We want to know at which biaxial strain in the (001) plane the mean nearest-neighbour distance of TeSe5 (C2) reaches 2.5023 Å, within 0.0010 Å. We answer this with PBE+D3(BJ) calculations in GPAW. Runs are available at -2.4, -1.2, 0, +1.2 and +2.4 % and at no other settings.

The search opens with a run at 0 %, which gives 2.4893 Å. That is below the target. To learn which way to go we need a second point, and at -1.2 % the result is 2.4962 Å.

A straight line through the last two runs reaches the target at about -2.3 %. The nearest available setting is -2.4 %, which gives 2.5029 Å. The result is close enough to the target of 2.5023 Å, and no further runs are needed.